At what biaxial strain in the (001) plane does TiNbAl2Ru4 (P4/mmm) reach a mean nearest-neighbour distance of 2.607 Å, to within 0.002 Å? To find out, we run PET-OMAD-S calculations in UPET at several settings. Only the following settings are available for runs: -2, -1, 0, +1 and +2 %.

At 0 %, the first calculation comes out at 2.625 Å. So far the value is too high, and stretching a crystal usually moves its atoms apart. That points to −2 % as the next setting, and it gives 2.603 Å. With the target bracketed by −2 % and 0 %, we pick −1 % from the range between them and obtain 2.614 Å. Neither −2 % nor −1 % gives a result within the tolerance, although the target 2.607 Å lies between them and no setting sits in between. We report −2 % as the closest, with 2.603 Å. Drawing a straight line between the two results suggests the target would be reached near −1.6 %.